WS2 (P6_3/mmc): adjusting biaxial strain in the (0001) plane to reach a set minimum direct gap

Task: find the biaxial strain in the (0001) plane at which the minimum direct gap of WS2 (P6_3/mmc) reaches 2.14 eV, within 0.01 eV. Calculations with LDA in GPAW answer this. The available settings are -3, -1.5, 0, +1.5 and +3 %, and nothing in between can be run.

A first calculation at +1.5 % returns 1.68 eV. Too low so far. With a single point the direction is unknown, so −1.5 % is tried next, giving 2.12 eV. Right direction, too short a step. Moving on to −3 % gives 2.14 eV. Close enough to 2.14 eV. The search stops after three runs.